The goal is a magnetocrystalline anisotropy energy of 0.093 meV/atom, within 0.001 meV/atom, among 12 crystals that contain iron. The candidates are calculated one by one with r2SCAN in the unnamed plane-wave code. From previous calculations we already know the orbital moment of the most magnetic element of each candidate. These values are listed here.

\begin{tabular}{lr}
\hline
candidate & orbital moment of the most magnetic element (μB) \\
\hline
FeCu3Se4 (P-43m) & 0.059 \\
ZnFeCo2 (Heusler) & 0.039 \\
Fe6Si2B (P-62m) & 0.043 \\
FeCu3S4 (P-43m) & 0.011 \\
Fe6SiGeB (P-6) & 0.044 \\
Fe6Ge2B (P-62m) & 0.047 \\
FeCo2Si (Heusler) & 0.035 \\
ZnFe2Co4Si (P4/nmm) & 0.039 \\
FeCu3Se2S2 (Cmm2) & 0.051 \\
ZnFe2Co4Si (P4/mmm) & 0.037 \\
FeNiPd2 (P4/mmm) & 0.054 \\
FeCu3Se2S2 (P-42m) & 0.036 \\
\hline
\end{tabular}

To pick candidates, we rely on what earlier results for crystals that contain iron show: those with a higher orbital moment of the most magnetic element mostly also have a higher magnetocrystalline anisotropy energy.

1. The search begins with FeCu3S4, at 0.000 meV/atom.
2. Below target. A candidate with a higher orbital moment of the most magnetic element is taken: FeCu3Se2S2 (Cmm2), orbital moment of the most magnetic element = 0.051 μB, giving 0.093 meV/atom.

This is the crystal we were looking for, so the search ends here, after two runs.